We seek the share of Ga replaced by Al at which LiGaO2 (P4/mmm) attains a density of 3.7 g/cm³ to within 0.1 g/cm³, determining it through PBEsol calculations in VASP. Because runs can be performed only at 0, 33.3, 66.7 and 100 %, the discussion that follows is confined to these settings.

A calculation at 33.3 % provides the starting value of 4.8 g/cm³. The result exceeds the target, but one run alone does not reveal which way to move, so a further calculation at 66.7 % follows and gives 4.3 g/cm³. Since the change so far is in the right sense but too small, the calculation is repeated further along at 100 % and yields 3.6 g/cm³. The result is therefore close enough to the target, and the search concluded after three runs.